# Finding the shear strain between [110] and [001] at which CaF2 (fluorite) reaches a target minimum optical phonon frequency

Goal: find the shear strain between [110] and [001] that gives CaF2 (fluorite) a minimum optical phonon frequency of 252.2 cm⁻¹, to within 0.8 cm⁻¹. Method: AM05 in SIESTA. Only 0, +1.12, +2.25 and +3.38 % can be used as settings.

Starting at +3.38 % gives 236.7 cm⁻¹. As the first run was made at an end of the range and fell short, there is just one direction left to explore. Trying +1.12 % gives 250.1 cm⁻¹. The last step went the right way, but not far enough. So we go further, to 0 %. This gives 252.0 cm⁻¹. So 0 % is the answer. It gives 252.0 cm⁻¹, which meets the target of 252.2 cm⁻¹.